We calculate the volume per atom of 12 crystals of space group R-3m one by one with PBE in VASP until one lands within 0.70 Å³ of 22.65 Å³.

The table below lists the known mean atomic mass of each candidate.

```
candidate,mean atomic mass (u)
Nd2Fe15Co2,65.5
Al2Cu3Pt3,103.7
La2AlAgAu4,150.1
SnPbCl4,78.0
Sn2TeSe,111.0
V3BiSb,96.7
Ti5C2N3,30.5
Pr2Ga2Fe15C3,58.9
CsCrS2,62.3
GaIn4N5,59.9
Cs2CdSe2O6,57.5
CaHgI2F2,88.7
```

Earlier results for crystals of space group R-3m show that a higher mean atomic mass mostly goes with a larger volume per atom. This guides the choice of the next candidate.

The first candidate is Ti5C2N3, with a volume per atom of 9.82 Å³.

The value undershoots, so we select SnPbCl4, whose mean atomic mass of 78.0 u is higher. This gives 28.72 Å³.

The straight line through the two latest results hits the target near a mean atomic mass of 62.7 u. CsCrS2, at 62.3 u, is the nearest remaining choice and returns 23.31 Å³.

This crystal meets the target of 22.65 Å³, so the search ends after three runs.